### Screening of crystals that contain arsenic for a prescribed maximum zone-centre phonon frequency without LO shift

Target: maximum zone-centre phonon frequency without LO shift of 227 cm⁻¹, tolerance 5 cm⁻¹. Candidates: 10 crystals that contain arsenic. Method: SevenNet-l3i5+D3(BJ). Program: SevenNet 0.13.0. Calculations are made one candidate at a time. The candidates and their mean nearest-neighbour distance, as obtained in earlier calculations:

| candidate | mean nearest-neighbour distance (Å) |
|---|---|
| AlAs (wurtzite) | 2.450 |
| CdSnAs2 (I-42d) | 2.636 |
| Ga3In4As7 (R3m) | 2.537 |
| TaBi2AsO8 (P2/c) | 1.886 |
| ScPdAs (half-Heusler) | 2.650 |
| As2S3 (C2/m) | 2.347 |
| AlInAs2 (P-4m2) | 2.517 |
| CdGeAs2 (I-42d) | 2.500 |
| In2AsP (P-4m2) | 2.586 |
| Ge3As4 (I-43d) | 2.479 |

The choice is guided by earlier results for crystals that contain arsenic: in these, the maximum zone-centre phonon frequency without LO shift is mostly lower where the mean nearest-neighbour distance is larger. The search begins with AlAs, which gives 363 cm⁻¹. Above target. Selecting a larger mean nearest-neighbour distance: CdSnAs2, mean nearest-neighbour distance 2.636 Å, result 209 cm⁻¹. A straight line through the last two results puts the target at a mean nearest-neighbour distance of about 2.614 Å. Of the remaining candidates, In2AsP (2.586 Å) comes nearest. It gives 320 cm⁻¹. Outcome: no match. Expected range of mean nearest-neighbour distance, derived from the results so far and the search rule: 2.586 Å to 2.636 Å. Untried candidates within this range: none. Closest computed value: 209 cm⁻¹, for CdSnAs2. Runs performed: three runs.